**Crystals that contain barium with a chosen volume per atom**

Search among 10 crystals that contain barium for a volume per atom of 28.78 Å³, within 0.70 Å³. Each volume per atom is calculated separately, with HISS in the unnamed plane-wave code. Known beforehand: the mean atomic mass of every candidate.

\begin{tabular}{lr}
\hline
candidate & mean atomic mass (u) \\
\hline
BaCa7Pb16 (Pm) & 155.54 \\
BaNiS3 (P6\_3/mmc) & 58.44 \\
BaSi2 (CdI2 type) & 64.50 \\
BaMgGa3 (I-4m2) & 74.16 \\
Ba6AlGaO10 (I-42m) & 60.04 \\
BaO (P6\_3/mmc) & 76.66 \\
BaPb2 (Pnma) & 183.91 \\
Ba3AlO5 (I4/mcm) & 57.66 \\
BaSrCo4O6 (C2/m) & 46.39 \\
BaCo2O3 (Cmmm) & 50.53 \\
\hline
\end{tabular}

For crystals that contain barium, a higher mean atomic mass mostly goes with a larger volume per atom. We use this to pick the next candidate.

Ba6AlGaO10 is calculated first. It gives 16.77 Å³. The last result is too low. So a crystal with a higher mean atomic mass is next: BaCa7Pb16, with 155.54 u. It gives 32.07 Å³. The result is above the target. So the next pick is BaMgGa3, with a lower mean atomic mass of 74.16 u. It gives 23.62 Å³. Too low. Next comes a crystal with a higher mean atomic mass, BaO (76.66 u). Result: 24.52 Å³. The search ends without a match. The results so far and the search rule place the wanted mean atomic mass between 76.66 u and 155.54 u. No untried candidate has a mean atomic mass in that range. The closest result was that of BaCa7Pb16, at 32.07 Å³.